Which of the 11 films with (0001) faces has an ionisation energy of 1.74 eV, give or take 0.20 eV? I checked one candidate at a time with PBE calculations in Quantum ESPRESSO.

Earlier calculations already give the band gap of every candidate, listed below.

| candidate | crystal structure | film | band gap (eV) |
|---|---|---|---|
| Y2O3(0001) | R-3c | 5.0 Å | 2.0 |
| Sc2Al5N7(0001) | – | 15 Å, Sc at the surface | 2.2 |
| Mg2TiSiO6(0001) | – | 9 Å, Si at the surface | 3.4 |
| Si15Sb2N18(0001) | – | 7 Å, Sb at the surface | 1.5 |
| Si2SeO3(0001) | – | 7 Å, Se at the surface | 2.3 |
| GaIn3O6(0001) | – | 10 Å, Ga at the surface | 1.6 |
| MgSiO3(0001) | R-3 | 4.6 Å | 3.2 |
| Si15As2N18(0001) | – | 7 Å, As at the surface | 1.2 |
| LuF3(0001) | P-3c1 | 6.8 Å | 6.6 |
| K2O(0001) | P-3 | 13.6 Å | 0.2 |
| Sc2O3(0001) | R-3c | 7.2 Å | 4.8 |

To choose, I relied on what earlier results show for films with (0001) faces: where the band gap is larger, the ionisation energy is mostly higher too.

Y2O3(0001) came first and gave 3.36 eV. To bring the value down, I chose K2O(0001), with a smaller band gap of 0.2 eV, and it gave 1.69 eV. This one fits, and the search ended after two runs.